**Finding a target mean nearest-neighbour distance among crystals that contain magnesium**

You wanted to know which of the 12 crystals that contain magnesium has a mean nearest-neighbour distance of 2.0192 Å, within 0.0400 Å. Since the mean nearest-neighbour distance has to be calculated for one candidate at a time, I ran them one after another with rVV10 in VASP.

For every candidate the mean atomic mass was already available, as the table below shows.

| candidate | structure | mean atomic mass (u) |
|---|---|---|
| MgSc | CsCl type | 34.63 |
| MgCd3Sn2O6 | P4mm | 57.91 |
| Mg3BN3 | P4/mmm | 17.96 |
| MgGe2SnO5 | P3m1 | 40.92 |
| MgZn3O4 | R-3m | 35.56 |
| MgGe2SnO4 | P4mm | 44.03 |
| Mg2Al2Se5 | P-3m1 | 55.27 |
| MgH6C2 | P2_1/c | 6.04 |
| MgAl2Se4 | R-3m | 56.31 |
| MgGe3O4 | Amm2 | 38.27 |
| MgGe2SnO4 | Amm2 | 44.03 |
| MgBe3C8 | Immm | 12.29 |

In earlier results for crystals that contain magnesium, the ones with a higher mean atomic mass mostly have a larger mean nearest-neighbour distance too, so I picked candidates with that in mind.

The search began with MgGe2SnO5, at 2.0623 Å. Being too high, the result pointed to a crystal with a lower mean atomic mass. That was MgGe3O4, at 38.27 u, with a result of 2.0115 Å. This is therefore the crystal the search was meant to find, reached after two runs.